## Finding the pressure that gives ZnCdTe2 (P3m1) a target minimum direct gap

For ZnCdTe2 (P3m1), we seek the pressure at which the minimum direct gap equals 1.506 eV within 0.020 eV, using r2SCAN calculations in GPAW 26.7.0. The crystal structures had been relaxed with PBEsol before these calculations. For reference, the available settings are 0, 1.5, 3 and 6 GPa, and no others.

Starting at 0 GPa, the calculation gives 1.320 eV. Since the first run already used the outermost setting and fell short, only one side of the range is left to try. With 1.5 GPa, the value comes out at 1.416 eV. A linear estimate based on the two most recent runs points to about 2.9 GPa. Running at the nearest setting, 3 GPa, gives 1.501 eV. The result meets the target within the tolerance, which ends the search after three runs.

For reference, the runs above are collected below in the order they were made.

```
pressure (GPa)  minimum direct gap (eV)
0                                 1.320
1.5                               1.416
3                                 1.501
```